For ZnPbS2 (R-3m), the pressure is varied until the density comes within 0.03 g/cm³ of 6.73 g/cm³, with each setting calculated in Quantum ESPRESSO at the PBE level. Runs are restricted to the settings 0, 2, 4 and 6 GPa.

A first calculation at 0 GPa yields 6.54 g/cm³. The value obtained so far is too low. Since pressure raises the density, the next run is made with 2 GPa, which gives 6.72 g/cm³. With this result inside the tolerance, the search is complete after two runs.